**Dependence of the band gap of AlCuO2 (R-3m) on the pressure**

The question here is which pressure gives AlCuO2 (R-3m) a band gap of 3.530 eV, within 0.010 eV. It is answered by a series of GLLB-SC calculations in GPAW. The atomic positions and cell shapes were optimized in advance with another method, PBEsol. Calculations are available only at the settings 0, 4, 8, 12 and 16 GPa.

The initial run is made at 0 GPa and gives 3.395 eV. The result of the first run, made at an end of the range, is too low. Only settings on one side are left, and 4 GPa comes next, giving 3.464 eV. A straight line through the last two runs reaches the target at about 7.8 GPa. The nearest available setting is 8 GPa, which gives 3.530 eV. Since this value is within the tolerance of the target value, no further runs are needed.

The complete sequence of runs is shown in the table that follows, from first to last.

| pressure (GPa) | band gap (eV) |
|---|---|
| 0 | 3.395 |
| 4 | 3.464 |
| 8 | 3.530 |